# Setting the mean nearest-neighbour distance of ScAlBi2O6 (P4/mmm) by adjusting the pressure

At which pressure does the mean nearest-neighbour distance of ScAlBi2O6 (P4/mmm) reach 2.0838 Å, within 0.0010 Å? Calculations with PW91 in SIESTA 5.4.2 answer this. Runs are possible at 0, 2, 4 and 6 GPa and at no other setting.

The search begins with a run at 2 GPa, which gives 2.0771 Å.

It is known that pressure usually brings the atoms closer together. Since the value so far is too low, this points the search toward 0 GPa, and that setting gives 2.0845 Å.

The search is therefore complete after two runs, with the result within the tolerance.

If we interpolate between the runs, exactly 2.0838 Å corresponds to about 0.19 GPa.